The biaxial strain in the (001) plane is adjusted until the mean nearest-neighbour distance of ZnIn2Te4 (I-4) lies within 0.0005 Å of 2.6752 Å. Each run uses LDA as implemented in VASP. The calculations are available only at the following settings: -1, -0.5, 0, +0.5 and +1 %.

Starting at 0 %, the calculation returns 2.6702 Å.

The last result was too low. The correction follows from the fact that stretching a crystal usually moves its atoms apart. The next run was made at +1 %. This gave 2.6755 Å.

This result lies within the tolerance, so the search ends here.

Interpolation between the calculated points gives about +0.943 % for exactly 2.6752 Å.